### Screening crystals of three elements by minimum direct gap

The task is to find which of 11 crystals of three elements has a minimum direct gap of 0.509 eV, within 0.070 eV. The minimum direct gap is calculated for one candidate at a time, with LDA in GPAW 26.7.0. Relaxation of the structures was done first, with r2SCAN+rVV10. Each candidate's mean atomic mass is given in the following table.

<table>
<tr><th>candidate</th><th>mean atomic mass (u)</th></tr>
<tr><td>GeSnO2 (P4mm)</td><td>56</td></tr>
<tr><td>W2TeS3 (P3m1)</td><td>99</td></tr>
<tr><td>PbSnS2 (Amm2)</td><td>98</td></tr>
<tr><td>CdGeO2 (P4/nmm)</td><td>54</td></tr>
<tr><td>WMoTe4 (Cmm2)</td><td>132</td></tr>
<tr><td>AlBN2 (Pmm2)</td><td>16</td></tr>
<tr><td>MgPbS2 (P3m1)</td><td>74</td></tr>
<tr><td>AlBN2 (P-6m2)</td><td>16</td></tr>
<tr><td>InGeTe3 (P-31m)</td><td>114</td></tr>
<tr><td>GaIn2N3 (Cmcm)</td><td>57</td></tr>
<tr><td>WMo3Te8 (Pmm2)</td><td>124</td></tr>
</table>

The candidates are crystals of three elements. For such crystals of three elements, earlier results link a higher mean atomic mass with a smaller minimum direct gap in most cases. The choice relies on this link.

The first candidate is GeSnO2. Its minimum direct gap comes out at 1.807 eV.

This lies above the target. The search moves to a higher mean atomic mass. The candidate is InGeTe3 (114 u), and it gives 0.500 eV.

It matches the target of 0.509 eV. The search stops after two runs.